The question was at which biaxial strain in the (001) plane the mean nearest-neighbour distance of HfGeO4 (P-42_1m) would reach 1.9267 Å, within 0.0005 Å, and we answered it with PBEsol calculations in VASP. Only the settings -1.2, 0, +1.2 and +2.4 % are admissible for the calculations.

At 0 %, the starting point, the calculation gave 1.9335 Å. At this point the value was too high. We knew that stretching a crystal usually moves its atoms apart, so we moved to -1.2 %, which gave 1.9264 Å. So we had hit the target within the tolerance and stopped.